Which of these 12 crystals of three elements has an effective hole mass of 1.82 mₑ, to within 0.07 mₑ? To find out, we calculate the effective hole mass for one candidate at a time, using PBE in CP2K 2026.2. Earlier calculations give us the minimum direct gap of every candidate. These values are collected in the following table.

| candidate | structure | minimum direct gap (eV) |
|---|---|---|
| Ga3InP4 | Cm | 0.895 |
| Al3In2P5 | R3m | 1.649 |
| ZrGeO4 | P-42_1m | 2.186 |
| Al4InSb5 | R3m | 0.639 |
| Sc3In2N5 | C2/m | 1.506 |
| LaNO4 | I4_1/amd | 3.419 |
| LiCu3O2 | R-3m | 1.097 |
| ZrSi4C5 | R3m | 0.722 |
| Sr2CdP2 | Ibam | 0.991 |
| KInS2 | R-3m | 1.966 |
| MgGa2O4 | spinel | 2.902 |
| Cd4SeS3 | Pm | 0.833 |

Earlier results for crystals of three elements show that those with a larger minimum direct gap mostly have a larger effective hole mass as well. We can use this to guide our choice among the candidates.

We start with LiCu3O2, whose effective hole mass comes out as 0.55 mₑ. Too low. So the next pick has a larger minimum direct gap. ZrGeO4, with 2.186 eV, gives 2.02 mₑ. If we draw a straight line through the last two results, it reaches the target at a minimum direct gap of roughly 2.038 eV. The closest remaining candidate is KInS2 (1.966 eV), which gives 0.71 mₑ. The search has now run its course without finding the crystal it was looking for. Based on the results and the rule we followed, the minimum direct gap of that crystal should lie between 1.966 eV and 2.186 eV. The remaining candidates all lie outside this range. For reference, the closest result was that of ZrGeO4, at 2.02 mₑ.